This search looked for the share of Pd replaced by Au that brought the density of Pd (fcc) to 14.359 g/cm³, within 0.400 g/cm³, using PBEsol calculations in VASP. No runs were possible at settings other than 0, 25, 50, 75 and 100 %.

The search began at 50 %, which gave 16.039 g/cm³.

The value was above the target. With only one run the direction was unknown, so a second run followed at 100 %, giving 19.221 g/cm³.

The straight line through the two latest points met the target at about 24 %. At 25 %, the nearest available setting, the result was 14.175 g/cm³.

The result matched the target of 14.359 g/cm³ within the tolerance, and no further runs were made.